The task is to find a share of Te replaced by Se for AlAgSiTe4 (I-4). At that share of Te replaced by Se, the band gap should be 2.25 eV, within 0.06 eV. Calculations with TASK in GPAW answer this. The crystal structures were relaxed beforehand with r2SCAN. The settings at which a calculation may be performed are restricted to 0, 25, 50, 75 and 100 %.

At 0 %, the first run yields 2.06 eV.
The first value was too low. It came from a setting at the end of the range. Every other setting lies on the same side. We try 25 % and get 2.28 eV.
The value is close enough to the target. No further runs are needed.
For exactly 2.25 eV, interpolation between the runs gives about 21.6 %.